Finding the biaxial strain in the (0001) plane that gives SiO2 (P3_121) a chosen minimum direct gap

Our target is a minimum direct gap of 6.083 eV for SiO2 (P3_121), with a tolerance of 0.009 eV. The setting we vary is the biaxial strain in the (0001) plane, and each run uses PBE in GPAW 26.7.0. The relaxation of the structures was carried out with PBEsol, before the calculations reported here. Runs are limited to -1.5, 0, +1.5 and +3 %, and no other setting can be chosen.

We start at 0 % and obtain 6.141 eV. The value is too high. With only one run we cannot tell the direction, so we try +1.5 % next and get 6.080 eV. This meets the target within the tolerance, and the search is complete after two runs.